### Selecting one of the crystals that contain germanium by its formation energy

Which of 12 crystals that contain germanium has a formation energy of -0.3219 eV/atom, within 0.0300 eV/atom? The formation energy is calculated for one candidate at a time, with PBEsol in GPAW. The table lists the candidates with their volume per atom. The values come from earlier calculations.

| candidate | volume per atom (Å³) |
|---|---|
| HfCo6Si2Ge4 (P-6m2) | 12.415 |
| Ti4Si3Ge (Pmmm) | 14.499 |
| ZnCu2GeTe4 (Ama2) | 26.544 |
| Si3Ge3C (Cm) | 18.015 |
| Ge9Pb (Imm2) | 24.478 |
| ZrTiGe2 (Pmmn) | 17.176 |
| NbPdGe (P4/nmm) | 16.330 |
| TaSi5Ge6 (C2) | 22.198 |
| GeSnSe2 (R-3m) | 23.750 |
| ZnBeGe2As2P2 (C2) | 19.756 |
| WSiGe (Pmmn) | 14.171 |
| Cu2GeO4 (I4_1/amd) | 10.971 |

Earlier results for crystals that contain germanium suggest a rule. A larger volume per atom mostly comes with a higher formation energy. Candidates were chosen with this in mind. The search starts with HfCo6Si2Ge4. The result is -0.4880 eV/atom. This lies below the target. A larger volume per atom is needed. Ti4Si3Ge has 14.499 Å³ and gives -0.5862 eV/atom. The value for Ti4Si3Ge moved away from the target, against expectation. The volume per atom is therefore not the whole story. The search goes on. As the result is too low, a candidate with a larger volume per atom is taken next. For Si3Ge3C (18.015 Å³), the calculation gives 0.2232 eV/atom. A straight line through the two latest results points to a volume per atom near 15.647 Å³. NbPdGe has a volume per atom of 16.330 Å³, the closest among those left. The result is -0.3206 eV/atom. This is the crystal that was looked for. No further crystals were checked.